## Searching over biaxial strain in the (100) plane for a target density in TiIr2WO8 (Cmm2)

The task is to find the biaxial strain in the (100) plane at which TiIr2WO8 (Cmm2) has a density of 9.65 g/cm³. A result within 0.02 g/cm³ counts. We use PBEsol in VASP 6.6.1. The answer must come from the settings we can actually run. Those are -1, -0.5, 0, +0.5 and +1 %, and only those.

We start at 0 %. The result is 9.50 g/cm³. Physics tells us that stretching a crystal usually lowers its density. The value is too low, so we step to -0.5 %. The result is 9.57 g/cm³. A linear estimate from the last two runs puts the target near -1.07 %. We take the closest setting we have, -1 %. The result is 9.65 g/cm³. That is within the tolerance, so the search ends.